Searching crystals of space group P4/mmm for a given density of states near the Fermi level

Which of 11 crystals of space group P4/mmm has a density of states near the Fermi level of 0.581 states/eV per atom, within 0.020 states/eV per atom? This is answered by calculating the density of states near the Fermi level of one candidate at a time, with r2SCAN+rVV10 in the unnamed plane-wave code. Structural relaxation was done beforehand with PBE, and the values here were calculated on those structures. Each candidate's mean atomic mass was available from the start and is listed below.

```
candidate,mean atomic mass (u)
ScTaCo2,86
FeNi,57
Fe4Co3Ni,57
SrHfFe2O6,47
LaYFe2O6,44
SrZrFe2O6,39
Mn5Pt2Re,106
SrFe2SnO6,41
Fe4Co3Pt,74
Al2CoRh,54
LaYTi2O6,42
```

The choice of candidates is guided by earlier results for crystals of space group P4/mmm. In these, a higher mean atomic mass has mostly come with a higher density of states near the Fermi level. First, SrHfFe2O6 is calculated. Its density of states near the Fermi level is 0.459 states/eV per atom. Too low, so the next choice is FeNi, whose mean atomic mass is higher (57 u). The result is 0.595 states/eV per atom. It matches the target of 0.581 states/eV per atom, so the search ends here.